## Finding the biaxial strain in the (0001) plane at which AlInAsP (P3m1) reaches a target in-plane stress

The question here is at which biaxial strain in the (0001) plane the in-plane stress of AlInAsP (P3m1) reaches 0.678 GPa, within 0.100 GPa, and we answer it with GFN1-xTB calculations in tblite 0.8.0. What we have to work with is a fixed set of settings, namely -1, -0.5, +0.5 and +1 %.

First we try −1 %. That gives −1.335 GPa. What we have so far is too low. Physics helps here: more stretching needs more tensile stress. Following that, the next setting is +0.5 %, and it gives 0.632 GPa. That is close enough, and with two runs made the search is finished.